### A search among crystals that contain sulfur for a chosen elastic constant C13

I searched 14 crystals that contain sulfur for an elastic constant C13 of 6.8 GPa, allowing 1.0 GPa. The calculations were made with PBE+D3(BJ) in VASP 6.6.1, one candidate after another.

From earlier calculations, the formation energy of every candidate is already known. The values are as follows.

| candidate | structure | formation energy (eV/atom) |
|---|---|---|
| BiPTe2S | R3m | -0.08 |
| Mo2SeS3 | P3m1 | -0.92 |
| PtS2 | CdI2 type | -0.46 |
| ReTeS | P6_3mc | -0.10 |
| Al4TeSe2S | P3m1 | -0.59 |
| In4SeS3 | P3m1 | -0.55 |
| ZrWS4 | P-6m2 | -1.12 |
| MoS2 | P6_3/mmc | -1.01 |
| GeSeS | P6_3mc | -0.23 |
| Zr2HfSeS5 | P3m1 | -1.62 |
| TaSeS | P6_3mc | -0.99 |
| ZnSnS3 | P3m1 | -0.54 |
| Re2SeS3 | P3m1 | -0.31 |
| Hf3Se2S4 | P-3m1 | -1.57 |

In earlier results for crystals that contain sulfur, the formation energies and elastic constants C13 mostly rise together, a higher formation energy going with a higher elastic constant C13. I used this when choosing among the candidates.

The first calculation, for GeSeS, gave 13.4 GPa.

To bring the value down, the next crystal needed a lower formation energy. I took ZnSnS3, with -0.54 eV/atom, and the result was 7.4 GPa.

This crystal is therefore the one sought, found after two runs.